# Searching crystals that contain barium for a target elastic constant C11

Find one of 11 crystals that contain barium whose elastic constant C11 is 145.05 GPa, within 8.00 GPa. You compute the candidates one after another using SevenNet-0 in SevenNet. For each candidate we already know the volume per atom from previous calculations, as the table shows.

<table>
<tr><th>candidate</th><th>volume per atom (Å³)</th></tr>
<tr><td>BaZrAl2O6 (P4/mmm)</td><td>10.89</td></tr>
<tr><td>BaNaTi2O6 (P4/mmm)</td><td>12.50</td></tr>
<tr><td>BaGeO3 (P6_3/mmc)</td><td>14.84</td></tr>
<tr><td>BaLa2Cu2O6 (I4/mmm)</td><td>14.39</td></tr>
<tr><td>Ba2ZrTiO6 (P4mm)</td><td>14.33</td></tr>
<tr><td>BaTiAl2O6 (P4/mmm)</td><td>10.67</td></tr>
<tr><td>Ba3Sc2HfO9 (P-3m1)</td><td>14.96</td></tr>
<tr><td>BaHfAl2O6 (P4/mmm)</td><td>10.77</td></tr>
<tr><td>Ba3CaMg2B3O9F3 (R3)</td><td>14.58</td></tr>
<tr><td>BaRuO3 (cubic perovskite)</td><td>13.45</td></tr>
<tr><td>Ba2TiNbSe6 (P-3m1)</td><td>26.76</td></tr>
</table>

Past results for crystals that contain barium guide the search. In these crystals a larger volume per atom mostly means a lower elastic constant C11. For Ba2ZrTiO6, the first candidate, you obtain 267.78 GPa. The result lies above the target. You move to a larger volume per atom and pick Ba3Sc2HfO9 (14.96 Å³), which yields 200.42 GPa. That is too high, so the next candidate has a larger volume per atom: Ba2TiNbSe6, with 26.76 Å³. It gives 45.69 GPa. After three runs, the search stops. The results and the search rule put the volume per atom of the wanted crystal between 14.96 Å³ and 26.76 Å³. No untried candidate falls in this window, so the search returns no crystal. Of all results, Ba3Sc2HfO9 comes closest, with 200.42 GPa.